In this exercise we search among 10 crystals of space group P6/mmm for one whose Young's modulus is 234.2 GPa within 6.0 GPa. Each candidate is calculated in turn with PET-OMat-S in UPET.

The table below lists, for each candidate, the formation energy obtained in earlier calculations.

```
candidate  formation energy (eV/atom)
YRu3Pb2                         0.301
CaHfPd10                       -0.296
ZrFe6Si6                       -0.499
CaHfPt10                       -0.452
TbYZn4                         -0.403
YMn2Al3                        -0.307
ThCu2                          -0.205
LaLuIr6B4                      -0.658
CaHfNi10                       -0.189
NbSi2                          -0.060
```

Earlier results for crystals of space group P6/mmm show that formation energy and Young's modulus mostly move in opposite directions, so that a higher formation energy tends to go with a smaller value of Young's modulus. We use this to guide the choice among the candidates.

The search opens with CaHfPd10, whose Young's modulus is 138.5 GPa. That falls short, so we pick a candidate with a lower formation energy, namely LaLuIr6B4 (-0.658 eV/atom), which yields 295.2 GPa. From a linear estimate through the last two results, the target should lie at a formation energy near -0.517 eV/atom. Of the candidates still open, ZrFe6Si6 at -0.499 eV/atom is nearest. It gives 234.8 GPa. The result meets the condition, so this is the crystal sought, found after three runs.